## A target band gap among crystals with the cubic perovskite structure

We seek a crystal with a band gap of 3.69 eV, within 0.30 eV, among 9 crystals with the cubic perovskite structure. Each candidate is calculated in turn with PBEsol+SOC, using the unnamed plane-wave code.

The mean atomic mass of each candidate needs no new calculation. It is given in the table below.

| candidate | mean atomic mass (u) |
|---|---|
| BaLiF3 | 40.3 |
| TlCdF3 | 74.8 |
| LaAlO3 | 42.8 |
| CsSnI3 | 126.5 |
| CsPbI3 | 144.2 |
| PbTiO3 | 60.6 |
| SrHfO3 | 62.8 |
| CsHgCl3 | 88.0 |
| CsCaF3 | 46.0 |

In crystals with the cubic perovskite structure, the band gap and the mean atomic mass have mostly varied in opposite directions in earlier results. The search relies on this tendency when choosing candidates.

The first candidate is CsPbI3. Its band gap comes out as 0.06 eV. Too low a value calls for a lower mean atomic mass. The candidate TlCdF3, with 74.8 u, is calculated next and gives 3.49 eV. This crystal meets the target of 3.69 eV within the tolerance. Two runs were needed in total.